**On the choice of biaxial strain in the (100) plane that gives TiTa2W3 (P2/m) a desired density**

The question here is at which biaxial strain in the (100) plane the density of TiTa2W3 (P2/m) reaches 15.47 g/cm³, within 0.03 g/cm³, and calculations with PBE in VASP 6.6.1 are used to answer it. Only the settings -1.2, 0, +1.2 and +2.4 % are open to calculation, which means that the value in question has to be located within this fixed set.

A first calculation at 0 % yields 15.86 g/cm³.

It is known that stretching a crystal usually lowers its density. With the current value too high, this fixes the side on which the search must continue, and the run with +2.4 % returned 15.46 g/cm³.

This lies within the tolerance, and the search ends here.